I tried to identify which of 9 crystals of space group I-4 has a band gap matching 2.73 eV within 0.10 eV. For this I ran optB86b-vdW calculations in VASP, one candidate at a time. The crystal structures used here had already been relaxed with r2SCAN. Before calculating anything, I listed the known mean atomic mass of every candidate.

\begin{tabular}{lr}
\hline
candidate & mean atomic mass (u) \\
\hline
Cd2GeSnAs4 & 89.48 \\
ZnAlGaS4 & 41.48 \\
LiCuHgPbTe4 & 123.58 \\
CdCu2SnSe4 & 84.26 \\
ZnAlGaO4 & 32.30 \\
Cu2ZnSnSe4 & 78.38 \\
BPO4 & 17.63 \\
ZnAlGaSe4 & 68.28 \\
Si4Ge5Sn & 59.42 \\
\hline
\end{tabular}

For crystals of space group I-4, earlier results suggest that the band gap is mostly smaller when the mean atomic mass is higher. I used this rule to pick candidates. The search started with BPO4, whose band gap turned out to be 7.54 eV. This was too high, so I chose a crystal with a higher mean atomic mass next: Cu2ZnSnSe4, whose mean atomic mass is 78.38 u. It gave 0.00 eV. From a linear estimate based on the last two results, the target should lie near a mean atomic mass of 56.38 u. The closest remaining candidate was Si4Ge5Sn, at 59.42 u, which gave 0.55 eV. This was too low, so I chose a crystal with a lower mean atomic mass next: ZnAlGaO4, whose mean atomic mass is 32.30 u. It gave 2.71 eV. I took this crystal as the answer, having made four runs.